## Searching crystals of four elements for a target mean nearest-neighbour distance

Among 13 crystals of four elements, I want one whose mean nearest-neighbour distance is 2.520 Å, within 0.030 Å. I run PBEsol in Quantum ESPRESSO 7.5, one candidate after another.

The mean atomic mass is known in advance for all candidates:

```
candidate,structure,mean atomic mass (u)
ScAlBi2O6,R3,59
Al2GaAs2P,P3m1,51
Ga2InBi2P,I-4m2,117
Ba2YGaS5,Cmc2_1,66
LiTa2AgO6,R3,57
TiVMoN3,Imm2,39
Cd2WMoO8,P2,53
ZrHfTi2N4,P4mm,53
MnFeCoPd,Pmmm,69
ReWMoO9,P2/m,51
ScAlGa2N4,P-4m2,33
Zn6BeHgS8,P3m1,54
Na3Y2ScO6,C2/m,32
```

Previous results for crystals of four elements link mean atomic mass and mean nearest-neighbour distance. Those with a higher mean atomic mass mostly have a larger mean nearest-neighbour distance, and I choose on that basis.

Starting with ZrHfTi2N4: 2.104 Å.

Below target. The next choice is MnFeCoPd, with a higher mean atomic mass of 69 u, giving 2.535 Å.

This crystal fits, which ends the search.